Finding a target effective hole mass among crystals that contain silicon

Target: an effective hole mass of 1.7 mₑ, tolerance 0.1 mₑ, among 13 crystals that contain silicon. The calculations use optB88-vdW in CP2K and treat one candidate at a time. A prior relaxation with r2SCAN supplies the structures used here. From earlier calculations, the candidates have the following band gaps:

\begin{tabular}{lrr}
\hline
candidate & structure & band gap (eV) \\
\hline
ZrSiC2 & P6\_3mc & 0.9 \\
TiSi3O8 & P3m1 & 4.2 \\
SnSiO4 & P-42\_1m & 2.3 \\
Si7Ge3 & I-4m2 & 0.6 \\
Si15Ge & Amm2 & 0.8 \\
K6Au2Si5Ge3 & Pm & 0.8 \\
K6Au2Si3Ge5 & Pm & 0.6 \\
Si4GeSnN8 & Pm & 3.0 \\
TiSiC2 & P6\_3mc & 1.1 \\
ScGaSiGeO7 & P1 & 4.0 \\
Si7SnC8 & Cm & 1.8 \\
K3AuSi3Ge & Pmn2\_1 & 0.8 \\
K3AuSi4 & Pmmn & 0.8 \\
\hline
\end{tabular}

In crystals that contain silicon, a larger band gap usually comes with a larger effective hole mass, according to earlier results. The search relies on this.

We start with K6Au2Si3Ge5. Its effective hole mass comes out as 0.5 mₑ. That is too low, so the next candidate has a larger band gap: SnSiO4, at 2.3 eV. It gives 1.6 mₑ. The result matches the target of 1.7 mₑ within the tolerance. This is the crystal the search looks for.